# Determination of the pressure that yields a target lattice parameter a in LiZnP (half-Heusler)

The question addressed here is at which pressure the lattice parameter a of LiZnP (half-Heusler) reaches 5.43 Å, within 0.01 Å. It is answered by PBEsol calculations in Quantum ESPRESSO. Within the present scheme, calculations are possible exclusively at 0, 3, 6 and 12 GPa.

A first calculation at 0 GPa gives 5.66 Å. The current value is too high. It is known that pressure usually shortens the lattice parameters. The search therefore moves to 3 GPa, which yields 5.59 Å. The straight line through the two most recent results meets the target at roughly 9.9 GPa. At 12 GPa, the nearest setting that can be used, the calculation gives 5.43 Å. With this result inside the tolerance, the search ends.